### A wanted lattice parameter c for ScB2 (P6/mmm), reached by changing the pressure

This search looks for the pressure that gives ScB2 (P6/mmm) a lattice parameter c of 3.52 Å, within 0.01 Å. All runs use MACE-MPA-0 in MACE 0.3.16. Calculations can be done for 0, 3, 6 and 12 GPa and for no other settings.

The first run is at 0 GPa. It gives 3.54 Å.

The result is too high. From physics, pressure usually shortens the lattice parameters. That points to 3 GPa as the next setting. 3 GPa gives 3.52 Å. This is close enough. The search is complete after two runs.